This entry records a search among 14 crystals of two elements for one with a volume per atom of 17.8 Å³, within 1.0 Å³. Candidates are calculated one after another with PBE+SOC, using VASP. The mean atomic mass of each candidate is already known and is listed below.

| candidate | mean atomic mass (u) |
|---|---|
| PdB2 (P6/mmm) | 42.68 |
| RbIr (CsCl type) | 138.84 |
| GaN (zinc blende) | 41.87 |
| NaI (zinc blende) | 74.95 |
| GaP (rock salt) | 50.35 |
| HgSe (I-4m2) | 139.78 |
| CdTe (zinc blende) | 120.00 |
| InAs (zinc blende) | 94.87 |
| AlSn (WC type) | 72.85 |
| RhO2 (fluorite) | 44.97 |
| Cu3Au (Cu3Au type) | 96.90 |
| NbAs (rock salt) | 83.91 |
| PbSe (rock salt) | 143.09 |
| MoSb (zinc blende) | 108.86 |

Among crystals of two elements, a higher mean atomic mass has mostly gone with a larger volume per atom in earlier results. The search uses this to pick the next candidate.

The first calculation, for CdTe, gives a volume per atom of 36.3 Å³. This is too high, so a crystal with a lower mean atomic mass is tried next: GaP, whose mean atomic mass is 50.35 u. It gives 17.2 Å³. The search is complete after two runs, as this is the crystal sought.